At which share of La replaced by Y does the Debye temperature of LaS (rock salt) reach 316.04 K, within 5.00 K? This was determined with PET-OMAD-S calculations in UPET. Runs are restricted to 0, 25, 50, 75 and 100 %.

The search begins at 25 %, where the result is 268.69 K.

Because the value is too low and one point alone gives no direction, the next run is placed at 0 %. It yields 260.44 K.

Since the result moved the wrong way, 50 % is tried next, which lies on the other side and gives 295.69 K.

The linear estimate based on the last two runs is about 79 %. Running at the nearest available setting, 75 %, yields 314.44 K.

The search stops at 75 %, which gives 314.44 K and so meets the target.